Finding a crystal with a wanted shear modulus among crystals that contain oxygen

Which of 15 crystals that contain oxygen has a shear modulus of 49.03 GPa, within 3.00 GPa? We compute the shear modulus one candidate at a time with SevenNet-0 in SevenNet 0.13.0.

From earlier calculations, the candidates have the following formation energies:

```
candidate,structure,formation energy (eV/atom)
K2In2TeSO2,Pmm2,-1.0679
Al4SiO8,C2/m,-2.9451
LaLuSi2O7,C2,-3.2806
Na8TiSiO8,P1,-2.1319
BaHf2SnO6,Pmm2,-2.9909
MgTiO3,R3c,-2.9747
ZnCd3O4,P-43m,-1.1294
Na5Li3HfO6,R3,-1.9425
SiGe2SnO8,P2/m,-1.8454
Al4SnO8,C2/m,-2.7120
Zn4CdO5,Cm,-1.3674
La2ScAlO6,C2/m,-3.4416
Ba3Al2SnO8,Cm,-2.5168
Zn4SiSnO8,C2/m,-1.7088
Sr3Hf2TaO9,P-3m1,-3.2142
```

For crystals that contain oxygen, earlier results mostly pair a higher formation energy with a lower shear modulus, and this guides the search.

Starting with Na8TiSiO8, the shear modulus comes out as 26.87 GPa. Too low. Next is Al4SnO8, with the lower formation energy of -2.7120 eV/atom, giving 76.61 GPa. A straight line through the last two results puts the target at a formation energy of about -2.3903 eV/atom. Closest among those left is Ba3Al2SnO8 (-2.5168 eV/atom), which gives 47.32 GPa. This lies close enough to the target of 49.03 GPa, which makes this crystal the answer.